**Share of Rb replaced by W required for a given mean nearest-neighbour distance of Rb (bcc)**

This search looks for the share of Rb replaced by W that gives Rb (bcc) a mean nearest-neighbour distance of 2.78 Å, allowing 0.02 Å. All runs are done in UPET 0.3.1 with PET-OMAD-S. The available settings are restricted to 0, 25, 50, 75 and 100 %.

Starting point: 0 %, with a result of 4.79 Å. Because the starting setting lies at the edge of the range and its result is too high, the remaining settings all lie on one side. Of these, 50 % is run next and yields 3.18 Å. Still short of the target, so the setting is pushed further to 75 %. Result: 2.85 Å. The value approached the target but did not reach it. The next setting, 100 %, lies further on and gives 2.73 Å. Final state of the search: no setting within the tolerance. The results for the neighbouring settings 75 % and 100 % enclose 2.78 Å. Of the two, 100 % comes closest, at 2.73 Å. The straight-line estimate for reaching the target is about 90 %.